Finding the biaxial strain in the (001) plane that gives TiAs (rock salt) a chosen maximum zone-centre phonon frequency without LO shift

In this part I wanted to find out at which biaxial strain in the (001) plane the maximum zone-centre phonon frequency without LO shift of TiAs (rock salt) reaches 312 cm⁻¹, within 4 cm⁻¹. To answer this I ran calculations with PBE in the unnamed plane-wave code. My calculations are limited to the settings -4.5, -3, -1.5 and 0 %.

The first calculation was at 0 %, and the result was 260 cm⁻¹. Since I had started at one end of the range and the result was too low, I could only move in one direction. I chose −3 % next, and it gave 314 cm⁻¹. Since this lies within the tolerance, I took it as the final result and stopped. If I interpolate between the runs, exactly 312 cm⁻¹ would be reached at about −2.89 %.